Tuning the density of SiGe3 (P-4m2) through the strain along [001] under uniaxial stress

To find the strain along [001] under uniaxial stress at which SiGe3 (P-4m2) attains a density of 4.60 g/cm³, within 0.01 g/cm³, we performed a series of r2SCAN calculations with VASP. Since runs are possible only at 0, +1.5, +3 and +4.5 %, the answer is restricted to these values.

We began at 0 %, where the calculation yields 4.64 g/cm³. It is known that stretching a crystal usually lowers its density. As the current result was too high, this pointed to +3 % as the next setting, and the run there gave 4.56 g/cm³. Drawing a straight line through the last two points suggests that the target is reached at roughly +1.5 %. At the nearest available setting, +1.5 %, the calculation yields 4.60 g/cm³. This is close enough to the target of 4.60 g/cm³ to fall within the tolerance, which ended the search.